Using GPAW with PBE+D3(BJ), the density is calculated for one candidate at a time, to find which of 16 crystals that contain nitrogen has a value of 3.89 g/cm³, within 0.10 g/cm³. For every candidate, the mean atomic mass is already available, as shown below.

```
candidate          mean atomic mass (u)
ZnGeN2 (P3m1)                     41.51
ZnSiN2 (P3m1)                     30.37
TiBeN2 (P-6m2)                    21.22
ZrNCl (Pmmn)                      46.89
InAlN2 (P3m1)                     42.45
AlAuNCl (R3m)                     68.35
ZnSnN2 (P3m1)                     53.03
GaN (NiAs type)                   41.87
ScB3N4 (Pmm2)                     16.68
InB3P2N2 (P3m1)                   29.65
HfTiBrN2Cl (Pm)                   61.62
CdSiN2 (R3m)                      42.13
MoSiN2F4 (Amm2)                   28.51
NbMoBr2N2 (P-6m2)                 62.78
GaInN2 (R3m)                      53.14
InAgNF (P3m1)                     63.92
```

Earlier results for crystals that contain nitrogen show that those with a higher mean atomic mass mostly also have a higher density. This was used to guide the choice of candidates.

1. The first calculation is for ZnSnN2 and gives 6.46 g/cm³.
2. Since the result is above the target, a crystal with a lower mean atomic mass is chosen next. This is TiBeN2, whose mean atomic mass is 21.22 u, and it gives 3.19 g/cm³.
3. The last two results give a straight line. The target lies at a mean atomic mass of about 28.03 u. Of the candidates left, MoSiN2F4 is closest (28.51 u). It gives 3.26 g/cm³.
4. This is too low, so the next candidate has a higher mean atomic mass: ZnGeN2, with 41.51 u. It gives 5.89 g/cm³.
5. A straight line through the two latest results points to a mean atomic mass near 31.62 u. The remaining candidate closest to this is ZnSiN2 (30.37 u). The calculation yields 4.79 g/cm³.
6. The result lies above the target, so InB3P2N2 is tried next, as its mean atomic mass is lower (29.65 u). It gives 3.91 g/cm³.

InB3P2N2 reaches the target, with a value of 3.91 g/cm³. In total, six runs were needed.